In this example we have 9 films that contain tellurium and want to find one whose minimum direct gap is 1.43 eV, within 0.04 eV. The minimum direct gap is calculated for one candidate at a time, using PBE in the unnamed code.

The mean nearest-neighbour distance of each candidate is already known from earlier calculations, and the table below lists it.

| candidate | crystal structure | film | mean nearest-neighbour distance (Å) |
|---|---|---|---|
| Be3CdTe2S2(11-20) | R3m | 9.8 Å | 2.25 |
| Ga2Ag2TeS3(110) | – | 8 Å, Te at the surface | 2.40 |
| Zn3Cd3TeSe3S2(10-10) | P31m | 18.9 Å | 2.46 |
| Cd5Te4Se(11-20) | R3m | 6.9 Å | 2.76 |
| MgTe(10-10) | NiAs type | 18.3 Å | 2.95 |
| Mg6Te2SeS3(10-10) | P31m | 12.8 Å | 2.50 |
| Rb2NiTe2(010) | Immm | 8.2 Å | 2.91 |
| Zn3Cd2Te2S3(11-20) | R3m | 4.2 Å | 2.41 |
| Ga2TeS2(100) | I4_1md | 14.5 Å | 2.38 |

A helpful pattern comes from earlier results for films that contain tellurium: when the mean nearest-neighbour distance is larger, the minimum direct gap is mostly smaller. We use this to decide where to look.

To get started, we calculate Mg6Te2SeS3(10-10) and obtain 2.55 eV.

This is too high, so we next try a crystal with a larger mean nearest-neighbour distance: MgTe(10-10), whose mean nearest-neighbour distance is 2.95 Å. It gives 1.38 eV.

Estimate by straight line: mean nearest-neighbour distance ≈ 2.93 Å. Next Rb2NiTe2(010) (2.91 Å): 0.79 eV.

For Rb2NiTe2(010) the rule of thumb fails, since the value moved away from the target. We keep in mind that the mean nearest-neighbour distance is not all that counts and continue. Since the result is too low, the next candidate should have a smaller mean nearest-neighbour distance. Cd5Te4Se(11-20), at 2.76 Å, gives 1.43 eV.

With this result we have found the crystal we were after, and no further calculations are needed. In total, the search for 1.43 eV took four runs.